Target: a density of 12.995 g/cm³, within 0.200 g/cm³, among 13 crystals of space group I4_1md. Candidates are run one by one with CHGNet 0.3.0 in the chgnet package. The table gives the known mean atomic mass for every candidate.

| candidate | mean atomic mass (u) |
|---|---|
| VMnN | 40.0 |
| MoAs | 85.4 |
| NbN | 53.5 |
| NbAs | 83.9 |
| IrWO4 | 73.3 |
| HfTiO4 | 48.4 |
| WAs | 129.4 |
| WP | 107.4 |
| NbP | 61.9 |
| TaCrO4 | 49.5 |
| TaP | 106.0 |
| ZrHfO4 | 55.6 |
| SiGeO4 | 27.5 |

Earlier results for crystals of space group I4_1md show that those with a higher mean atomic mass mostly have a higher density. This guides the choice here.

SiGeO4 is run first and yields 5.149 g/cm³. Too low, so next is WP, with its higher mean atomic mass (107.4 u). It comes out at 12.329 g/cm³. Too low. Next comes WAs, with a higher mean atomic mass of 129.4 u, giving 13.036 g/cm³. The match to 12.995 g/cm³ identifies this crystal as the one sought. Three runs were made in all.